The electron affinity of MgCdCl4 (single layer) is to be brought to 3.71 eV, within 0.01 eV, by choosing the strain along the line at right angles to a shortest lattice vector under uniaxial stress. The calculations use GPAW 26.7.0 with PBEsol. Calculations can be done at 0, +1, +2 and +4 % and at no other setting.

The first run, at 0 %, gives 3.60 eV.

A value that is too low at the outermost setting leaves a single direction open. The search therefore continues with +1 % and obtains 3.63 eV.

By a linear estimate from the last two runs, the target lies at about +3.7 %. The next run is at +4 %, the nearest available setting, and gives 3.71 eV.

With this value the target of 3.71 eV is met, and no further run is needed.